**A search among crystals that contain tantalum for a target formation energy**

This section searches 11 crystals that contain tantalum for one whose formation energy equals −0.1602 eV/atom, allowing a deviation of 0.0300 eV/atom. Each candidate is calculated separately in UPET 0.3.1 with PET-OMAD-S.

For each candidate, the volume per atom has been determined in previous calculations, as summarised in the table below.

```
candidate          volume per atom (Å³)
TaPt6SiGe (P-6)                   15.32
TaRu (P4/mmm)                     15.46
ZrTaWMoSi8 (P2)                   14.20
TaAgP2 (R-3m)                     16.39
ZrTaC2 (P4/mmm)                   11.70
Ta3Nb3CN5 (Cm)                    10.50
TaAgAs2 (R-3m)                    17.95
TiTaGe4 (F222)                    15.65
TiTaAl6 (Cmmm)                    15.58
Ta2GaC (P6_3/mmc)                 14.01
TaAgN2 (R-3m)                     12.19
```

Earlier results for crystals that contain tantalum show that those with a larger volume per atom mostly also have a higher formation energy. This tendency guides the choice of candidates here. Starting with TaPt6SiGe, the calculated formation energy is −0.4827 eV/atom. Since the result falls short of the target, the next candidate is chosen with a larger volume per atom. This is TaAgAs2, with a volume per atom of 17.95 Å³, and its calculation yields −0.0450 eV/atom. A straight line through the last two results places the target at a volume per atom of about 17.26 Å³. Of the remaining candidates, TaAgP2 comes nearest, with 16.39 Å³, and it gives −0.1786 eV/atom. This crystal is therefore the one that was sought, and the search ends after three runs.